For HgS (P3_221), we search for the biaxial strain in the (11-20) plane that brings the volume per atom to 24.3 Å³, within 0.1 Å³. Each run uses r2SCAN+D3(BJ) in VASP 6.6.1. The available runs use -1.5, -0.75, 0, +0.75 and +1.5 %, and nothing lies in between.

We start at 0 % and obtain 24.1 Å³.

At this point the value is too low. The next run uses +1.5 %, because stretching a crystal usually gives it more volume, and it gives 24.6 Å³.

Drawing a straight line through the last two results, we expect the target at about +0.60 %. The closest setting we can use is +0.75 %, which yields 24.4 Å³.

This meets the target: at +0.75 %, the value is 24.4 Å³. In total, the search needs three runs.